The runs below seek the strain along [001] under uniaxial stress at which ZrNbPb2O6 (P4/mmm) has a volume per atom of 13.778 Å³, within 0.010 Å³. All of them were carried out with PBEsol in GPAW. The settings available for runs are 0, +1, +2 and +3 %, and each run uses exactly one of them.

The initial run is made at 0 % and gives 13.630 Å³. The value so far was too low, and since stretching a crystal usually gives it more volume, the search moved to +2 %, which gave 13.774 Å³. That result lies close enough to the target of 13.778 Å³, and no further runs were needed.